Which pressure gives the elastic constant C11 we want for Pt (fcc)

For Pt (fcc) we search for the pressure that gives an elastic constant C11 of 374.1 GPa within 3.0 GPa. Each run is a PBEsol calculation in VASP. Runs are possible only at 0, 2.5, 5 and 10 GPa.

At 5 GPa the result is 392.0 GPa. That is too high, and a single run does not tell us which way to go, so we make a second run at 0 GPa. It gives 360.1 GPa.

A linear estimate from the last two runs points to about 2.2 GPa. We run at the closest available setting, 2.5 GPa, and get 376.1 GPa. That meets the target of 374.1 GPa within the tolerance, so no further runs are needed.